### Selection of a crystal from crystals of space group P1 by its volume per atom

Which of 10 crystals of space group P1 has a volume per atom of 12.186 Å³, within 0.600 Å³? The volume per atom is calculated for one candidate at a time, with PBE+D3(BJ) in CP2K.

The candidates are listed below together with their known mean atomic mass.

```
candidate,mean atomic mass (u)
AlGaIn8As4P6,75.04
K4ZnCd3O6,46.79
AlGaIn2P4,56.28
CdAg2GeSe4,89.58
SiGeO4,27.45
In5AsP3N,75.60
MgZn3Si4N8,27.80
GeSnSe3S,76.72
Zn4SiGeSn2N8,44.48
SiO2,20.03
```

Earlier results for crystals of space group P1 show that those with a higher mean atomic mass mostly have a larger volume per atom. This was used to guide the choice of candidates.

The first candidate is CdAg2GeSe4, and its volume per atom comes out as 26.358 Å³.

A crystal with a lower mean atomic mass is required, as the last value is too high. MgZn3Si4N8, whose mean atomic mass is 27.80 u, yields 10.454 Å³.

Since the value is too low, a candidate with a higher mean atomic mass is chosen. K4ZnCd3O6 (46.79 u) gives 17.692 Å³.

The last value lies above the target. Moving to a lower mean atomic mass, Zn4SiGeSn2N8 (44.48 u) is calculated, and 12.320 Å³ is obtained.

The target 12.186 Å³ is thereby met, so this crystal was taken as the one looked for.